The task is to find, among 10 crystals that contain magnesium, a crystal with a mean nearest-neighbour distance of 1.8933 Å within 0.0300 Å. We use MACE-MPA-0 in MACE 0.3.16 and treat the candidates one by one. The following table lists the mean atomic mass of each candidate, which is known beforehand.

| candidate | structure | mean atomic mass (u) |
|---|---|---|
| Mg3Zn2O5 | Immm | 28.4 |
| NaMgPO3 | Cmcm | 21.0 |
| MgMnGe2N4 | Cm | 35.1 |
| MgPbS2 | Pmmn | 73.9 |
| MgPb2TeO6 | Fm-3m | 66.2 |
| Ca2MgTe3 | Cc | 81.2 |
| Mg3CuO4 | Cm | 25.1 |
| MgHgS2 | P3m1 | 72.3 |
| MgCd2AsP | P3m1 | 71.0 |
| MgTi6AlC2 | P4/mmm | 36.3 |

Earlier results for crystals that contain magnesium show that those with a higher mean atomic mass mostly have a larger mean nearest-neighbour distance. This guides the choice of candidates.

1. We begin with MgPb2TeO6, which gives 2.1450 Å.
2. This result is too high, so we turn to a crystal with a lower mean atomic mass: MgTi6AlC2, whose mean atomic mass is 36.3 u. It gives 2.2632 Å.
3. The rule of thumb fails for MgTi6AlC2, whose result lies further from the target. The mean atomic mass therefore does not determine everything, and we carry on. We are above the target and move to NaMgPO3, whose mean atomic mass of 21.0 u is lower. This gives 1.8941 Å.

The result meets the target of 1.8933 Å, so this crystal is the one sought.